At what strain along [001] under uniaxial stress does Sr2MnCoO5 (P4/mmm) reach a density of 5.43 g/cm³, to within 0.01 g/cm³? Calculations with PBE in GPAW 26.7.0 answer this. Only the settings -1.2, 0, +1.2 and +2.4 % are available for runs.

Starting at 0 %, the result is 5.39 g/cm³. As stretching a crystal usually lowers its density, and the result so far is too low, −1.2 % is tried next. It yields 5.43 g/cm³. The result lies within the tolerance, which ends the search after two runs.